At what biaxial strain in the (100) plane does the density of HfTiPb2O6 (Pmm2) reach 8.609 g/cm³, to within 0.020 g/cm³? We answer this with calculations using PBE in Quantum ESPRESSO. We can carry out runs at -1.2, 0, +1.2 and +2.4 % and at no other settings.

We begin at 0 % and obtain 8.738 g/cm³. So far the value is too high. Physics gives a clear hint here: stretching a crystal usually lowers its density. Following that hint, we move to +1.2 % and obtain 8.613 g/cm³. This meets the tolerance, and no further runs are needed.